We look for a density of states near the Fermi level of 0.386 states/eV per atom, within 0.040 states/eV per atom, among 11 crystals that contain titanium. Each candidate gets its own PBE calculation in CP2K 2026.2. The mean atomic mass is known for every candidate. It is given below:

| candidate | mean atomic mass (u) |
|---|---|
| ZrTi2NbSi4 (Pm) | 49 |
| TiNbVN3 (P3m1) | 39 |
| Ti2V2WMo (C2/m) | 80 |
| HfTiSiC (Pmc2_1) | 67 |
| YTiO3 (cubic perovskite) | 37 |
| Ti2NbMoC4 (P2/m) | 42 |
| Zr2TiNbSi4 (Pmmm) | 54 |
| Ti3Pt (Pm-3n) | 85 |
| TiNiGe2 (Pmn2_1) | 63 |
| TiMoC (P3m1) | 52 |
| Ca2TiRuO6 (I4/m) | 33 |

Earlier work on crystals that contain titanium links mean atomic mass to density of states near the Fermi level. A higher mean atomic mass mostly comes with a higher density of states near the Fermi level. The choice of candidates follows this. TiMoC is calculated first and gives 0.629 states/eV per atom. The result is above the target, so we pick a crystal with a lower mean atomic mass. This is TiNbVN3, with 39 u. It yields 0.441 states/eV per atom. Too high. Next comes YTiO3, whose mean atomic mass is lower at 37 u. Its result is 0.387 states/eV per atom. The result matches the target within the tolerance. The search ends with this crystal after three runs.